Using SIESTA with PW91, we looked for the biaxial strain in the (0001) plane at which BaSb2O6 (P-31m) attains a maximum zone-centre phonon frequency without LO shift of 598 cm⁻¹, accepting results within 2 cm⁻¹. Runs are available at -1.2, 0, +1.2 and +2.4 % and at no other settings.

Our first calculation was done at 0 %. It yields 614 cm⁻¹. This is too high, and a single run does not tell us which way to go, so we made a second run at +2.4 %. It gives 594 cm⁻¹. The runs at 0 % and +2.4 % bracket the target. At +1.2 %, in between them, we obtain 604 cm⁻¹. The search ends without a match. Settings +1.2 % and +2.4 % are neighbours, and their results bracket the target of 598 cm⁻¹ without either falling within the tolerance. The closest is +2.4 %, with 594 cm⁻¹. Interpolating linearly between them puts the target at roughly +1.9 %.